The task is to bring the density of GaInBSb3 (Cm) to 5.58 g/cm³, within 0.01 g/cm³, by changing the strain along [010] under uniaxial stress. Each run is a PBE calculation in VASP. The available settings are -1, 0, +1 and +2 %. Runs at any other setting are not possible.

At 0 %, the first run gives 5.64 g/cm³. With the value too high, and knowing that stretching a crystal usually lowers its density, we choose +1 %. This run gives 5.60 g/cm³. The last step went the right way, but not far enough. So we go on to +2 %. It gives 5.57 g/cm³. This meets the target. The search is over after three runs.

The following table collects the runs described above. The first run made is at the top.

```
strain (%)  density (g/cm³)
0                      5.64
1                      5.60
2                      5.57
```